For GaAs (wurtzite), the task is to find the pressure at which the lattice parameter c comes to 6.4604 Å, give or take 0.0080 Å. The runs were done with bond-order in LAMMPS 22 Jul 2025. Keep in mind that we can only run the calculations at 0, 1.5, 3, 4.5 and 6 GPa, so the answer has to be one of those settings.

The first run, at 0 GPa, gives 6.5406 Å. The current result is too high, and pressure usually shortens the lattice parameters. Putting those two together, the next setting to try was 1.5 GPa. It gave 6.4988 Å. A linear estimate from the last two runs suggests 2.9 GPa. I ran the nearest available setting, 3 GPa, and got 6.4600 Å. That is close enough to 6.4604 Å, so no further runs were needed.